**Search for the biaxial strain in the (010) plane at which ScAl2GaN4 (Cm) reaches a set band gap**

Aim: the biaxial strain in the (010) plane that brings the band gap of ScAl2GaN4 (Cm) to 2.678 eV, within 0.020 eV. Method: PBE in ABINIT. The protocol allows runs at 0, +0.8, +1.6 and +2.4 % and at no other settings.

The first run, at 0 %, gives 2.929 eV.

The first run, at the extreme end of the available settings, gave a result that was too high, so only the settings on one side of it remain. I continue with +0.8 %, which gives 2.814 eV.

A straight line through the last two runs reaches the target at about +1.75 %. The nearest available setting is +1.6 %, which gives 2.688 eV.

The result lies within the tolerance. I end the search after three runs.